# Biaxial strain in the (100) plane as a control on the mean nearest-neighbour distance of CuAg5Sn2 (Pmm2)

The task is to find the biaxial strain in the (100) plane at which the mean nearest-neighbour distance of CuAg5Sn2 (Pmm2) reaches 2.844 Å, within 0.003 Å, using PET-OMAD-S calculations in UPET. The available settings were limited to -3, -2, -1 and 0 %.

The first run, at −2 %, gives 2.817 Å. It is known that stretching a crystal usually moves its atoms apart. With the current value too low, this points to −1 %, and the result there is 2.842 Å. This is within the tolerance, and the search ends after two runs.